CuSbSeO (R3m): adjusting pressure to reach a set mean nearest-neighbour distance

The mean nearest-neighbour distance of CuSbSeO (R3m) should come to 2.256 Å, within 0.002 Å. The pressure that achieves this is sought with PBEsol in GPAW. The available settings are 0, 2, 4 and 8 GPa, and nothing in between can be run.

Run one: 4 GPa, giving 2.235 Å.
Because pressure usually brings the atoms closer together, a value that is too low calls for a move toward 2 GPa. There the result is 2.244 Å.
The last two results, joined by a straight line, point to about −0.7 GPa. At 0 GPa, the closest setting, the value is 2.256 Å.
That is within the tolerance of the target, so the search ends.